For SnSiO4 (C2), the pressure giving a lattice parameter c of 8.22 Å, to within 0.04 Å, was sought through a series of calculations with SevenNet-l3i5 in SevenNet. The available settings were limited to 0, 1.5, 3 and 4.5 GPa, and no runs were made at other values.

A first calculation at 3 GPa yielded 8.44 Å. 4.5 GPa was tried next and gave 8.25 Å. It had been chosen because the value was too high and because pressure usually shortens the lattice parameters. This was within the tolerance, and the search ended.